## Tuning the lattice parameter a of GeSnO4 (single layer) through the share of O replaced by Se

To find the share of O replaced by Se that brings the lattice parameter a of GeSnO4 (single layer) to 3.0443 Å within 0.0300 Å, a series of PBEsol calculations was run in VASP. Calculations are, however, available only at 0, 25, 62.5 and 87.5 %, so the answer must be drawn from these settings alone.

Starting at 25 %, one obtains 3.1282 Å. The value exceeds the target. Since one run alone does not reveal the direction of change, a further calculation is performed at 0 %, yielding 3.0388 Å. This agrees with the target of 3.0443 Å to within the tolerance, and the search ends after two runs. Interpolation indicates that exactly 3.0443 Å lies at about 1.5 %.